### Searching films that contain bromine for a chosen ionisation energy

So here's the problem: of 10 films that contain bromine, which one has an ionisation energy of 6.95 eV, to within 0.09 eV? We'll compute the ionisation energy one candidate at a time, with HSE06 in VASP 6.6.1. Just so it's clear, the relaxation of the structures was done earlier, with PBEsol. The table below lists the band gap for every candidate, taken from earlier calculations.

| candidate | crystal structure | film | band gap (eV) |
|---|---|---|---|
| Cs3H3Br2F4(100) | – | 9 Å, Br at the surface | 5.289 |
| RbK2Br3(001) | – | 10 Å, K at the surface | 5.398 |
| CaCdAsBr(11-20) | P-6m2 | 9.6 Å | 2.179 |
| Cs2PtBr4F2(110) | – | 8 Å, F at the surface | 2.897 |
| Sn2SbBr(11-20) | P-6m2 | 4.3 Å | 0.746 |
| Ge4Br(111) | – | 13 Å, H-capped, Br at the surface | 0.906 |
| KSn2AsBr2(11-20) | P-6m2 | 4.2 Å | 1.800 |
| Rb2CaH3Br(001) | – | 15 Å, Br at the surface | 4.796 |
| NaBr(110) | rock salt | 8.4 Å | 4.878 |
| RbAg2Br3(001) | – | 10 Å, Ag at the surface | 2.621 |

Among films that contain bromine, a larger band gap has mostly gone with a higher ionisation energy in earlier results, so we can use the band gap as a guide. So we try Ge4Br(111) first, and the ionisation energy is 5.83 eV. We're under the target, so the next candidate should have a larger band gap. Cs2PtBr4F2(110) has 2.897 eV, and it comes out at 6.80 eV. Too low. We go to a larger band gap and take Rb2CaH3Br(001), whose band gap is 4.796 eV. That gives 6.60 eV. Against what the rule of thumb suggests, Rb2CaH3Br(001) takes us further from the target, which shows the band gap isn't the whole story. Since that's too low, we look for a larger band gap. For RbK2Br3(001) the band gap is 5.398 eV, and the result is 6.88 eV. That is within the tolerance, so this crystal is the one we were looking for, found after four runs.